Among 9 crystals of space group R-3m that contain tellurium, we look for one with a Debye temperature of 220.8 K, within 4.0 K. Each candidate is calculated in turn with PET-OMat-S in UPET. For every candidate, the mean atomic mass is known in advance:

```
candidate,mean atomic mass (u)
NiCuTe2,94.4
Pt4GeTe5,149.1
In2Co3Te2,94.5
RbBiTe2,137.4
In2TeS,97.3
Pb8Te4SeS3,146.4
Ge8Te4SeS3,79.2
Hg2TeS,140.2
Sn8Te4SeS3,102.2
```

The choice of candidate follows a pattern seen earlier for crystals of space group R-3m that contain tellurium. Where the mean atomic mass is higher, the Debye temperature is mostly lower.

The calculation for In2TeS, the first candidate, gives 163.2 K.

Since the value falls short of the target, Ge8Te4SeS3 follows, with a lower mean atomic mass of 79.2 u. It yields 260.0 K.

The last two results, joined by a straight line, reach the target at a mean atomic mass of about 86.5 u. Next comes NiCuTe2, the closest left at 94.4 u, which gives 220.1 K.

The search stops here, since this crystal meets the requirement. It took three runs.